A target ionisation energy among films that contain gallium

We searched 11 films that contain gallium for an ionisation energy of 6.1 eV within 0.1 eV, calculating one candidate at a time with r2SCAN in VASP. The geometries come from an earlier PBEsol relaxation. Earlier calculations give the band gap of each candidate:

```
candidate          crystal structure    film  band gap (eV)
Al2Ga3P5(11-20)                  R3m   7.7 Å          1.525
AlGa3As2P2(11-20)                R3m   5.9 Å          0.526
Ga2SbAs(11-20)                   R3m   8.3 Å          1.007
AlGaInN3(001)                   P2_1   4.9 Å          1.678
Ga2PN(11-20)                    P3m1   5.3 Å          1.355
GaBSb2(11-20)                    R3m   8.0 Å          0.443
NbGaO4(110)                     C2/m  10.8 Å          3.843
GaCuTe2(110)                   I-42d   6.4 Å          0.396
ScGaN2(11-20)                   P3m1  10.1 Å          2.317
Ga4InP5(11-20)                   R3m   5.9 Å          0.661
Al4GaP5(11-20)                   R3m   3.9 Å          2.476
```

The choice is guided by earlier results for films that contain gallium: where the band gap is larger, the ionisation energy is mostly higher. We start with GaBSb2(11-20), which gives 4.8 eV. Below the target, hence ScGaN2(11-20) next, whose band gap of 2.317 eV is larger. Result: 4.5 eV. The result for ScGaN2(11-20) went against the expected trend, so factors besides the band gap matter. The search goes on. Since the value is too low, we pick NbGaO4(110) with its larger band gap (3.843 eV) and obtain 7.5 eV. Since the value is too high, we pick Al4GaP5(11-20) with its smaller band gap (2.476 eV) and obtain 6.2 eV. This lies close enough to the target of 6.1 eV, which makes this crystal the answer.